For 12 crystals of space group I4/mmm that contain selenium, the question is which one has an elastic constant C13 of 41.21 GPa, give or take 1.00 GPa. The elastic constant C13 of each candidate is calculated in turn with PBEsol in VASP 6.6.1.

From earlier calculations, the candidates have the following values of the volume per atom.

| candidate | volume per atom (Å³) |
|---|---|
| SnPb2Se3 | 27.70 |
| Mg3Zn2Se5 | 19.50 |
| Bi2SeO2 | 18.23 |
| KCu2Se2 | 20.74 |
| BaLi2Se2 | 22.24 |
| SnPb2SeS2 | 25.82 |
| Pb5Se3S2 | 27.36 |
| Sb2SeO2 | 16.52 |
| TlCu2Se2 | 20.18 |
| BaAg2Se2 | 23.76 |
| Sn4PbSe5 | 26.75 |
| K6SeS2 | 34.25 |

Within crystals of space group I4/mmm that contain selenium, earlier results point to a lower elastic constant C13 for those with a larger volume per atom, in most cases. This serves as a guide in the search. The search begins with TlCu2Se2, which gives 32.04 GPa. Too low. The search turns to Bi2SeO2, whose volume per atom of 18.23 Å³ is smaller, and finds 47.79 GPa. A straight line through the last two results puts the target at a volume per atom of about 19.04 Å³. Of the remaining candidates, Mg3Zn2Se5 comes nearest (19.50 Å³), and it gives 40.96 GPa. Here the search is complete. This is the crystal that matches 41.21 GPa.